The question here is which biaxial strain in the (001) plane brings the mean nearest-neighbour distance of Ni5Pt2IrSi8 (Pm) to 2.289 Å, within 0.002 Å. I ran PET-MAD-S 1.6 in UPET 0.3.1 to find it. The available runs cover -2.4, -1.2, 0, +1.2 and +2.4 % and nothing in between.

My first calculation is at 0 %. It gives 2.301 Å.

With the value too high, I used what is known from physics: stretching a crystal usually moves its atoms apart. That pointed me to −1.2 %, and the run gave 2.290 Å.

That is close enough, so no further runs were needed.